At which pressure does the density of HfPbSO2 (P4/mmm) come to 9.15 g/cm³, within 0.03 g/cm³? This was answered with PBEsol calculations in VASP. Runs were possible only at 0, 2.5, 5, 7.5 and 10 GPa.

The first run, at 2.5 GPa, gave 8.93 g/cm³.

The value so far was too low. Since pressure raises the density, the next run used 5 GPa, which gave 9.09 g/cm³.

The result moved toward the target but fell short. A run further on, at 10 GPa, gave 9.39 g/cm³.

With the target between the values at 5 GPa and 10 GPa, the next setting was 7.5 GPa. It returned 9.24 g/cm³.

Between 5 GPa and 7.5 GPa, adjacent among the available settings, the result passed through 9.15 g/cm³. Neither run was within the tolerance, however. The best was 5 GPa (9.09 g/cm³). Linear interpolation placed the target at roughly 6.0 GPa.